Finding the share of Be replaced by Zn that gives BeO (wurtzite) a chosen density

The aim here is a density of 5.36 g/cm³ for BeO (wurtzite), to within 0.07 g/cm³, by adjusting the share of Be replaced by Zn. Each trial is a calculation with PBE in Quantum ESPRESSO 7.5. It helps to keep in mind that the calculations cover just 0, 16.7, 50, 83.3 and 100 %, and nothing beyond these settings.

Starting at 0 %, the calculation returns 2.95 g/cm³. The first run already used a setting at one end of the available range, and its result came out too low. That leaves only settings on one side to try, so the next run uses 50 %. It gives 4.73 g/cm³. A linear estimate from the last two runs puts the target near 68 %. The nearest setting we can use is 83.3 %, and it yields 5.31 g/cm³. The value now falls within the accepted range around the target, so the search is complete after three runs.